Using Stillinger-Weber in LAMMPS, we search for the pressure that brings the density of ZnHgS2 (R3m) to 6.547 g/cm³, accepting any result within 0.020 g/cm³. The setup allows runs at 0, 2, 4 and 6 GPa only, and nothing in between.

The first run, at 0 GPa, gives 6.141 g/cm³. Our current value was too low. Physics helps here: pressure raises the density. That fixes the side of the next setting, 4 GPa, and the run there gave 6.406 g/cm³.

Taking a straight line through the last two runs, we expect the target near 6.1 GPa. The run at 6 GPa, the nearest setting available, gives 6.537 g/cm³. The value is within the tolerance, and we stopped the search at this point, after three runs in total.